A survey of crystals with the Heusler structure that contain nickel in search of a wanted Young's modulus

The question here is which of 14 crystals with the Heusler structure that contain nickel has a Young's modulus of 158.6 GPa, within 5.0 GPa. The Young's modulus is calculated with PBEsol in VASP, one candidate at a time. The table below lists the formation energy of each candidate, taken from earlier calculations.

```
candidate  formation energy (eV/atom)
LiNi2Si                       −0.5457
AlGaNi2                       −0.5567
AlNi2W                        −0.1670
MgInNi2                       −0.2145
Al2NiRu                       −0.6840
TaAlNi2                       −0.4756
TaGaNi2                       −0.3897
AlNi2Mo                       −0.2046
ZnNi2Pb                        0.0682
ZnNi2Cu                       −0.1295
LuNi2Sn                       −0.5435
InNi2Sb                        0.0126
TaInNi2                       −0.2080
ZrNi2Sn                       −0.5663
```

Earlier results for crystals with the Heusler structure that contain nickel show that those with a higher formation energy mostly have a lower Young's modulus. This guides the choice of the next candidate.

We begin with Al2NiRu, which gives 240.2 GPa. The result is too high. Following the rule of thumb, we pick TaGaNi2, which has a higher formation energy of −0.3897 eV/atom, and obtain 127.4 GPa. Following a straight line through the previous two results leads to a formation energy of about −0.4711 eV/atom, so the next candidate is TaAlNi2, at −0.4756 eV/atom. It gives 166.6 GPa. Here the search comes to an end without success. According to the guiding rule and the values computed so far, the wanted crystal should have a formation energy from −0.4756 eV/atom to −0.3897 eV/atom, but no untried candidate lies in that range. The nearest result was that of TaAlNi2, 166.6 GPa.